## Ru (hcp): adjusting strain along [0001] under uniaxial stress to reach a given phonon-limited resistivity at 300 K

At what strain along [0001] under uniaxial stress does the phonon-limited resistivity at 300 K of Ru (hcp) reach 6.8 μΩ cm, within 0.1 μΩ cm? We answer this with r2SCAN calculations in the unnamed plane-wave code. Calculations can only be run at the following settings: -2, -1, 0, +1 and +2 %.

We started at 0 %, which gives 6.5 μΩ cm. Too low, but a single run gives no direction, so we added a run at +1 %. It gives 6.8 μΩ cm. That meets the tolerance, and the search finishes after two runs.